For SiGeSn2O8 (Pmmm), we search for the biaxial strain in the (100) plane that gives a minimum direct gap of 1.170 eV within 0.020 eV, calculating each setting with PBE in CP2K. We did not relax the structures again, since they had already been relaxed with r2SCAN. Keep in mind that calculations are available only at -1, 0, +1 and +2 %, so the answer has to be one of these settings.

A first run at 0 % gives 1.206 eV.
Too high. To learn which direction helps, we make a second run at +2 % and obtain 1.036 eV.
Since 0 % and +2 % bracket the target, the next run is at +1 %, in between. We obtain 1.115 eV.
Between 0 % and +1 % there is no further setting to try, and neither of them is within the tolerance of the target, which lies between their results. The best we can report is 0 %, giving 1.206 eV. If we draw a straight line between the two results, it crosses 1.170 eV near +0.4 %.